## Minimum direct gap of SiGe5 (Imm2) as a function of biaxial strain in the (001) plane

The biaxial strain in the (001) plane at which SiGe5 (Imm2) attains a minimum direct gap of 0.854 eV, within 0.020 eV, is sought through calculations with HSE06@PBE in GPAW 26.7.0. Structures had previously been relaxed with r2SCAN. Results are available solely for -0.75, 0, +0.75 and +1.5 %.

The search starts at 0 %, with 1.197 eV. The value is too high, and one run does not show which way to go, so +1.5 % is tried next: 0.850 eV. This is within the tolerance of the target, and the search ends. Interpolation between the runs places the exact value of 0.854 eV at about +1.483 %.